Density among crystals of space group Fd-3m

Among 10 crystals of space group Fd-3m, a crystal with a density within 0.5 g/cm³ of 13.9 g/cm³ is sought. Each candidate is calculated in turn with PBE, using VASP.

The known mean atomic mass of the candidates is as follows.

\begin{tabular}{lr}
\hline
candidate & mean atomic mass (u) \\
\hline
GeN & 43.3 \\
AgAu & 152.4 \\
CuGe & 68.1 \\
BeS & 20.5 \\
BiSe4 & 105.0 \\
CuOs & 126.9 \\
KV & 45.0 \\
B5As2 & 29.1 \\
InAs & 94.9 \\
NiGe & 65.7 \\
\hline
\end{tabular}

Among crystals of space group Fd-3m, a higher mean atomic mass has mostly gone with a higher density in earlier results, and the search uses this as a guide.

The search begins with GeN. Its density is 5.8 g/cm³. This is too low, so a crystal with a higher mean atomic mass is next: BiSe4, with a mean atomic mass of 105.0 u. It gives 6.1 g/cm³. The value is too low, so we turn to AgAu, whose mean atomic mass is higher at 152.4 u. Its result is 14.1 g/cm³. The search ends with AgAu, whose value of 14.1 g/cm³ meets the target after three runs.